At which biaxial strain in the (001) plane does the volume per atom of ThTc2Si2 (I4/mmm) hit 17.52 Å³, within 0.01 Å³? We find out by running optB86b-vdW calculations in VASP 6.6.1. Keep in mind that the calculations can only be done at -1.6, -0.8, 0, +0.8 and +1.6 %.

Our first run is at 0 %. It comes out at 17.70 Å³. So far the result is too high. We know that stretching a crystal usually gives it more volume, so that points to -1.6 % as the next setting. It gives 17.53 Å³. That is inside the tolerance, so the search stops here after two runs.